**AlGaWO6 (P-42_1m): setting the volume per atom by changing the biaxial strain in the (001) plane**

The target is a volume per atom of 10.35 Å³ for AlGaWO6 (P-42_1m), with a tolerance of 0.01 Å³. The biaxial strain in the (001) plane is varied, and each setting is calculated with PBE in Quantum ESPRESSO 7.5. Only the values -1, -0.5, 0, +0.5 and +1 % can be sampled in the calculations.

The search begins at +1 %, which gives 10.50 Å³. The value so far is too high. We know that stretching a crystal usually gives it more volume. The next run therefore used +0.5 %. It gave 10.42 Å³. The last two runs, joined by a straight line, point to about +0.06 %. At 0 %, the nearest available setting, the result is 10.35 Å³. This is within the tolerance of the target. The search ends here.